The question is which of 12 crystals of space group P4/mmm has a transverse speed of sound of 2.75 km/s, within 0.07 km/s. The transverse speed of sound is calculated for one candidate at a time, with MACE-MPA-0 in MACE.

The table below gives the mean nearest-neighbour distance for each candidate. These values come from earlier calculations.

\begin{tabular}{lr}
\hline
candidate & mean nearest-neighbour distance (Å) \\
\hline
KNaH2 & 2.6484 \\
Mn2Si5 & 2.3626 \\
Cs2AuSbI6 & 3.2392 \\
La3Ti2AlO9 & 2.0920 \\
TiRu2W & 2.6367 \\
ZrHfSiGe & 2.6993 \\
SrCaNb2O6 & 2.1903 \\
Co4Ni5Mo3 & 2.5231 \\
TiTaW2 & 2.7824 \\
MgCdO2 & 2.2882 \\
CaMgNb2P4 & 2.6069 \\
Fe3Co2Ni & 2.4701 \\
\hline
\end{tabular}

Earlier results for crystals of space group P4/mmm show a pattern. Those with a larger mean nearest-neighbour distance mostly have a lower transverse speed of sound. This guides our choice among them.

We start with La3Ti2AlO9. The calculation gives 3.81 km/s.

The value is too high. We therefore choose a crystal with a larger mean nearest-neighbour distance. That crystal is Fe3Co2Ni, with 2.4701 Å. It gives 3.13 km/s.

Drawing a straight line through the two latest results gives a mean nearest-neighbour distance of about 2.6814 Å. The nearest candidate left is ZrHfSiGe, with a mean nearest-neighbour distance of 2.6993 Å. Its result is 2.74 km/s.

This is within the tolerance of the target. This crystal is the one we were looking for.